# Screening crystals of space group Cm for a target band gap

Among 12 crystals of space group Cm, the search looks for one whose band gap comes to 0.478 eV, give or take 0.070 eV, calculating candidates one by one with PBE in GPAW 26.7.0. Before these calculations, the crystal structures had been relaxed with a different method, r2SCAN.

For every candidate, the mean atomic mass is known in advance and given in the following table.

| candidate | mean atomic mass (u) |
|---|---|
| MgZn4CdO6 | 41.2 |
| Si4GeSn3 | 67.6 |
| Cd4TeSe2S | 95.9 |
| GaIn2AsP2 | 72.7 |
| Hg5SeS4 | 121.0 |
| Nb3WC2 | 81.1 |
| AlGaInAsP2 | 58.1 |
| Mg3Zn3Se5S | 58.0 |
| Mg3ZnSe4 | 56.8 |
| Si3Sn2 | 64.3 |
| NbW2C3 | 82.8 |
| Cs4As3Cl3 | 86.3 |

Past results for crystals of space group Cm suggest that a higher mean atomic mass mostly comes with a smaller band gap. The search leans on that tendency when picking candidates.

The first candidate is Hg5SeS4, and its band gap comes out at 0.000 eV. Being too low, the result points towards a lower mean atomic mass, so Cs4As3Cl3 is tried next. Its mean atomic mass is 86.3 u, and it yields 0.455 eV. This result is close enough to the target of 0.478 eV, which makes this crystal the one sought.